**Cs2CdSe2O6 (R-3m): choosing the biaxial strain in the (10-10) plane to reach a target density**

For Cs2CdSe2O6 (R-3m), we search for the biaxial strain in the (10-10) plane that brings the density to 5.404 g/cm³ within 0.010 g/cm³. Each run is an LDA calculation in VASP. For this question the available settings are -1.5, -0.75, 0, +0.75 and +1.5 %. Intermediate values cannot be run.

A first run at −1.5 % yields 5.550 g/cm³. The result so far is too high, and stretching a crystal usually lowers its density. On that basis the search continues with 0 %, which returns 5.450 g/cm³. The last two points, joined by a straight line, suggest about +0.69 %. We take the nearest available setting, +0.75 %, which gives 5.401 g/cm³. The search stops at +0.75 %, where the result of 5.401 g/cm³ meets the target. It took three runs in all.

For reference, every run is collected in the following table in the order it was carried out.

| strain (%) | density (g/cm³) |
|---|---|
| −1.5 | 5.550 |
| 0 | 5.450 |
| 0.75 | 5.401 |